# Search over biaxial strain in the (001) plane for a target band gap in Si5GeN8 (I-4)

The aim is to find the biaxial strain in the (001) plane at which the band gap of Si5GeN8 (I-4) reaches 3.520 eV, within 0.008 eV. This is determined by calculations with PBE+D3 in CP2K. These calculations start from structures relaxed with a different method, PBE. No settings other than -0.8, 0, +0.8 and +1.6 % are accessible in the calculations.

The first setting tested was +1.6 %, giving 3.462 eV. A value that was too low was obtained with the first run, which used an extreme setting. Settings on one side only are left to be tried. 0 % was run next and yielded 3.574 eV. A linear estimate from the last two results places the target near +0.77 %. The closest available setting is +0.8 %, which gave 3.520 eV. The target of 3.520 eV is thereby met within the tolerance, and the search was stopped.

All runs described above are listed in the following table in the order in which they were carried out.

| strain (%) | band gap (eV) |
|---|---|
| 1.6 | 3.462 |
| 0 | 3.574 |
| 0.8 | 3.520 |